Target: a defect formation energy of -0.5 eV, within 0.1 eV. Candidates: 10 arsenic vacancies in crystals that contain nitrogen. Each is calculated in turn with PBE in VASP 6.6.1. Known values of the outward shift of the neighbours from earlier calculations are listed for all candidates.

| candidate | crystal structure | defect | mean outward shift of neighbours (Å) |
|---|---|---|---|
| Ga2AsN | P3m1 | As vacancy, cell of 35 atoms | -0.39 |
| Al5GaAs2N4 | P3m1 | As vacancy (site 1 of 2), cell of 35 atoms | -0.35 |
| AlGaAsN | R3m | As vacancy, cell of 27 atoms | -0.20 |
| B5AsP2N2 | Cm | As vacancy, cell of 39 atoms | -0.07 |
| AlGa3As2N2 | P3m1 | As vacancy (next to 3 Al and 1 Ga), cell of 31 atoms | -0.27 |
| In3AsPN | P3m1 | As vacancy, cell of 23 atoms | -0.17 |
| In4AsN3 | P-43m | As vacancy, cell of 31 atoms | -0.25 |
| Al2Ga2AsN3 | P3m1 | As vacancy, cell of 31 atoms | -0.29 |
| In2AsN | R3m | As vacancy, cell of 27 atoms | -0.19 |
| Ga2In2AsN3 | Pm | As vacancy, cell of 31 atoms | -0.14 |

Among arsenic vacancies in crystals that contain nitrogen, a larger outward shift of the neighbours mostly goes with a higher defect formation energy. Earlier results show this. The search uses it as a guide. Run 1: the As vacancy in Al2Ga2AsN3. Result: -1.5 eV. Too low. The next pick is the As vacancy in AlGaAsN, whose outward shift of the neighbours is larger, at -0.20 Å. It gives -0.5 eV. This crystal matches the target of -0.5 eV. The search is complete after two runs.